Among 9 crystals that contain aluminium, we look for one with a Young's modulus of 122.5 GPa, within 10.0 GPa. Each candidate is calculated in turn with PET-OMat-S+D3(BJ) in UPET. For each candidate, the mean nearest-neighbour distance is already known from previous calculations:

```
candidate,structure,mean nearest-neighbour distance (Å)
Sc9AlIn2N12,C2/m,2.20
AlF3,R-3c,1.82
ZnAlGaSe4,I-4,2.42
AlBN2,P3m1,1.64
AlSb,zinc blende,2.66
AlIn3Sb3As,R3m,2.64
Al4AsP3,Amm2,2.37
Al3InN4,P-43m,1.94
AlGaIn2Se3S,P3m1,2.53
```

Previous work on crystals that contain aluminium shows that their mean nearest-neighbour distances and Young's moduli mostly move in opposite directions, which guides the selection. Starting with AlSb, we obtain a Young's modulus of 72.0 GPa. The last value is too low. A smaller mean nearest-neighbour distance points to AlGaIn2Se3S, at 2.53 Å, which gives 44.9 GPa. For AlGaIn2Se3S the value went the wrong way, although the rule of thumb suggested otherwise. The mean nearest-neighbour distance alone does not decide the outcome. To raise the result, we choose Al4AsP3, whose mean nearest-neighbour distance of 2.37 Å is smaller. The calculation gives 113.8 GPa. This crystal is therefore the one sought, and the search ends after three runs.